### Tuning the mean nearest-neighbour distance of InF3 (R-3c) by pressure

Here we look for the pressure at which the mean nearest-neighbour distance of InF3 (R-3c) equals 2.0571 Å, within 0.0020 Å, based on PET-OMAD-S calculations in UPET 0.3.1. Runs are available only at the following settings: 0, 4, 8 and 12 GPa.

At 4 GPa, the starting point, the result is 2.0699 Å. Going to 12 GPa is the natural next step, because the value is too high and pressure usually brings the atoms closer together. The run at 12 GPa gives 2.0459 Å. A linear estimate from the last two runs points to about 8.3 GPa. The run is made at 8 GPa, the nearest available setting, and yields 2.0574 Å. This is close enough to 2.0571 Å, so no further runs are needed.